To pin down the strain along [0001] under uniaxial stress at which InSb (wurtzite) had a mean nearest-neighbour distance of 2.813 Å, within 0.003 Å, a series of PET-MAD-S 1.6 runs was made in UPET 0.3.1. Only a fixed set of settings was available for the simulations: -2.4, -1.2, 0, +1.2 and +2.4 %.

A first calculation at 0 % yielded 2.831 Å. With the current value too high, the search drew on a basic fact: stretching a crystal usually moves its atoms apart. Following it, the next run was made at −1.2 % and gave 2.820 Å.

According to a linear estimate from the last two points, the target lay at about −2.0 %. The run at −2.4 %, the nearest setting, gave 2.805 Å. In the end the target of 2.813 Å was bracketed but not met. The results for the neighbouring settings −2.4 % and −1.2 % both fell outside the tolerance, with −1.2 % nearer at 2.820 Å. Joining them with a straight line gave an estimate of about −1.8 % for the point where the target would be reached.